Si5GeC4 (Cm): finding the strain along [100] under uniaxial stress that gives the wanted volume per atom

Our target is a volume per atom of 11.99 Å³ for Si5GeC4 (Cm), within 0.01 Å³. We vary the strain along [100] under uniaxial stress and calculate each setting with PBEsol in GPAW. We restrict the search to -0.5, 0, +0.5 and +1 %, since the setup allows runs at these settings only.

Our first run uses 0 % and returns 11.95 Å³. The last run leaves the value too low. It is known that stretching a crystal usually gives it more volume. Accordingly, the next run takes +0.5 %, giving 11.99 Å³. The value is close enough to 11.99 Å³, so no further runs follow.